**Search for a target shear modulus among crystals of four elements**

The question was which of 12 crystals of four elements had a shear modulus of 91.16 GPa, within 5.00 GPa. I calculated the shear modulus for one candidate at a time with PET-MAD-S 1.6 in UPET.

Earlier calculations had given the volume per atom for every candidate, listed below.

```json
[
  {"candidate": "Al2Ga3Sb2As3 (Imm2)", "volume per atom (Å³)": 25.177},
  {"candidate": "Na3Li3Br2Cl4 (C2/m)", "volume per atom (Å³)": 20.826},
  {"candidate": "In5Ag4AuSn2 (Cm)", "volume per atom (Å³)": 22.445},
  {"candidate": "Zr6HfCN6 (Cm)", "volume per atom (Å³)": 12.220},
  {"candidate": "NaYCu5Ir5 (Cmm2)", "volume per atom (Å³)": 15.612},
  {"candidate": "NaNbSeS (P-6m2)", "volume per atom (Å³)": 19.104},
  {"candidate": "Mg3In3SiGe (Pm)", "volume per atom (Å³)": 22.731},
  {"candidate": "Hf3TaSiGe (Aem2)", "volume per atom (Å³)": 18.091},
  {"candidate": "SrCa3Zn2As4 (Amm2)", "volume per atom (Å³)": 28.929},
  {"candidate": "Nb2Mo2P3C (P3m1)", "volume per atom (Å³)": 14.018},
  {"candidate": "Ti3Ta2CN4 (Cm)", "volume per atom (Å³)": 10.338},
  {"candidate": "AlGa3Bi3P (Cm)", "volume per atom (Å³)": 28.896}
]
```

Among crystals of four elements, earlier results showed volume per atom and shear modulus mostly moving in opposite directions: a larger volume per atom usually meant a lower shear modulus. This guided the choice.

1. The first candidate was Zr6HfCN6, and its shear modulus came out as 141.61 GPa.
2. Too high, so I moved to a larger volume per atom and tried Hf3TaSiGe, whose volume per atom is 18.091 Å³. The result was 91.49 GPa.

The result was within the tolerance, so the search among the crystals ended here after two runs.